Calculations with PET-OMat-S in UPET 0.3.1 seek the biaxial strain in the (110) plane at which the density of TiBeCo2 (Heusler) equals 6.61 g/cm³, within 0.01 g/cm³. Calculations are available only at 0, +0.75, +1.5 and +2.25 %.

A first calculation at 0 % yields 6.67 g/cm³. The last result was too high. In general, stretching a crystal usually lowers its density. This led to +0.75 % as the next setting, with a result of 6.61 g/cm³. The value is within the tolerance of the target, so the search stopped.